Which of 11 crystals of 5 elements has a shear modulus of 10.6 GPa, within 1.0 GPa? The shear modulus is calculated with PET-MAD-S 1.6 in UPET, one candidate at a time. The table lists the mean nearest-neighbour distance of every candidate, taken from earlier calculations.

| candidate | structure | mean nearest-neighbour distance (Å) |
|---|---|---|
| ZnBeGeSnP4 | Ama2 | 2.2989 |
| Mg3ZnCd2Se3S3 | Cm | 2.4618 |
| Sn2Pb2TeSeS2 | Pm | 2.8147 |
| CsRbLiInCl6 | F-43m | 2.7544 |
| Zn3Al3SbAs2Se3 | Cm | 2.4568 |
| ZnCd3Te2SeS | Cm | 2.5447 |
| Mg4Ga2Ag2Se3S5 | P1 | 2.3821 |
| Mg3Zn2Cd3Se3S5 | Cm | 2.4435 |
| Lu4AlGaIn4N10 | Pm | 2.2656 |
| BaSrZn2N2F2 | P4mm | 2.2934 |
| Cd4Hg2Te4SeS | C2 | 2.7203 |

Earlier results for crystals of 5 elements show that those with a larger mean nearest-neighbour distance mostly have a lower shear modulus. This trend guides the choice of candidates, and it applies only to crystals of 5 elements. First candidate: Mg3ZnCd2Se3S3, giving 20.1 GPa. Too high: the search moves to a larger mean nearest-neighbour distance, choosing ZnCd3Te2SeS (2.5447 Å). The result is 16.9 GPa. Linear estimate: a mean nearest-neighbour distance of about 2.7079 Å. The nearest remaining candidate, Cd4Hg2Te4SeS (2.7203 Å), gives 13.0 GPa. The next candidate, CsRbLiInCl6, has a larger mean nearest-neighbour distance of 2.7544 Å and gives 14.5 GPa. The result for CsRbLiInCl6 moved away from the target, against the rule of thumb, so the mean nearest-neighbour distance is not all that counts. The search continues. The next candidate, Sn2Pb2TeSeS2, has a larger mean nearest-neighbour distance of 2.8147 Å and gives 11.1 GPa. This crystal is the one sought, and the search ends after five runs.